**Finding a target band gap among crystals that contain indium**

Which of 15 crystals that contain indium has a band gap of 1.73 eV, within 0.06 eV? We calculate the band gap with HSE06+D3(BJ) in VASP 6.6.1, one candidate at a time. PBEsol provides the relaxed crystal structures that these calculations start from. For every candidate, we already know the mean atomic mass, listed here:

| candidate | structure | mean atomic mass (u) |
|---|---|---|
| Ga4InAs5 | I-4 | 76.83 |
| GaInSeS | Pmn2_1 | 73.89 |
| Al2In2SbAs3 | Pmm2 | 78.77 |
| AlInO3 | R3c | 37.96 |
| GaIn2As3 | Cc | 87.35 |
| InP | zinc blende | 72.90 |
| AlInCu2Te4 | I-4 | 97.41 |
| GaIn2Sb3 | I-4m2 | 110.77 |
| LiInTe2 | P3m1 | 94.24 |
| In2S3 | R-3c | 65.16 |
| Ga2InN3 | P-3m1 | 49.38 |
| GaIn3AsP3 | Amm2 | 72.75 |
| Al2Ga2InAs5 | I-4m2 | 68.28 |
| Al3Ga2InAs6 | P1 | 65.40 |
| InAlN2 | P-4m2 | 42.45 |

Earlier results for crystals that contain indium guide the search. In these crystals, the band gap is mostly smaller when the mean atomic mass is higher.

We begin with In2S3 and obtain 1.58 eV. A lower mean atomic mass should raise the value, so we try Ga2InN3 (49.38 u) and find 1.71 eV. So the search ends here, with the crystal it looks for.